Search over the shear strain between [11-20] and [0001] for Ga3AsP2 (P3m1), target minimum direct gap 2.06 eV, tolerance 0.01 eV. Method GLLB-SC, program GPAW. The structures used here were first relaxed with PBEsol. Settings that can be run are limited to 0, +1.5, +3 and +4.5 %.

The first calculation, at +1.5 %, yields 2.12 eV. The value is above the target, and the direction is not yet known. Second run at +3 % gives 2.05 eV. The target was 2.06 eV, and this result is within tolerance. Done. For exactly 2.06 eV, interpolation gives about +2.79 %.